We want the biaxial strain in the (100) plane that brings the mean nearest-neighbour distance of La2AlCoO6 (P4/mmm) to 2.050 Å, with a tolerance of 0.001 Å. To find it, we run calculations with PBE in GPAW at several settings. The available settings are limited to -1, 0, +1 and +2 %.

Run one is at 0 % and yields 2.063 Å.
So far the result is too high. Here it helps that stretching a crystal usually moves its atoms apart. Following that, we move to -1 %, which gives 2.050 Å.
That is close enough to the target of 2.050 Å, and we can stop.